### Which of the crystals of four elements has the wanted minimum direct gap

Calculations with PBE+D3(BJ) in VASP 6.6.1 are used, one candidate at a time, to find which of 11 crystals of four elements reaches a minimum direct gap of 0.80 eV, allowing 0.08 eV.

Values of the volume per atom from earlier calculations are available for all candidates and are shown below.

```
candidate           volume per atom (Å³)
Mo4TeSeS6 (Pm)                     18.35
W3MoSe5S3 (Cm)                     18.91
HfZnAl2O6 (P-3m1)                  11.26
LiSbNF (R3m)                       14.24
HfSn3Se6S2 (P3m1)                  24.59
CuBiAsCl (P3m1)                    26.70
ZrTiSn2S8 (P2)                     21.58
Ga3In5Se6S2 (P3m1)                 26.78
W3MoTe4Se4 (Pmm2)                  22.22
LiYPCl (R3m)                       21.24
InAgIBr (P3m1)                     40.37
```

Earlier results for crystals of four elements point to a tendency for the minimum direct gap to be smaller when the volume per atom is larger, and the search makes use of this. First to be calculated is W3MoSe5S3, which comes out at 1.26 eV. As the result is too high, the search moves to a larger volume per atom and takes HfSn3Se6S2 (24.59 Å³), which comes out at 0.89 eV. The last two results, taken on a straight line, point to a volume per atom of about 25.97 Å³, so CuBiAsCl is chosen, whose volume per atom of 26.70 Å³ is closest among those left. It gives 0.72 eV. The result lies within the allowed deviation from the target, and this crystal ends the search.